Search for a specified elastic constant C11 among crystals of space group I-42d

The objective is to find, among 13 crystals of space group I-42d, a crystal whose elastic constant C11 is 218.71 GPa within 8.00 GPa. Each candidate is calculated separately with MACE-MPA-0 in MACE 0.3.16. For each candidate, the mean nearest-neighbour distance is already known from previous calculations and is listed below.

| candidate | mean nearest-neighbour distance (Å) |
|---|---|
| BeCuO2 | 1.737 |
| Ga2GeS | 2.439 |
| CoCl2 | 2.254 |
| Si2GeC | 2.053 |
| GeSe2 | 2.398 |
| CaBeO2 | 1.842 |
| Cd2GeO4 | 1.914 |
| ZnCl2 | 2.306 |
| In2AsP | 2.608 |
| TiZnN2 | 1.968 |
| SnO2 | 1.970 |
| MgSnAs2 | 2.641 |
| MgSnN2 | 2.100 |

Earlier results for crystals of space group I-42d show that those with a larger mean nearest-neighbour distance mostly have a lower elastic constant C11. This guides the choice of the next candidate.

Starting with ZnCl2, the calculation yields an elastic constant C11 of 13.00 GPa.

The result lies below the target, so BeCuO2 is taken next because of its smaller mean nearest-neighbour distance of 1.737 Å. It gives 220.60 GPa.

After two runs, BeCuO2 is found to meet the target, with 220.60 GPa.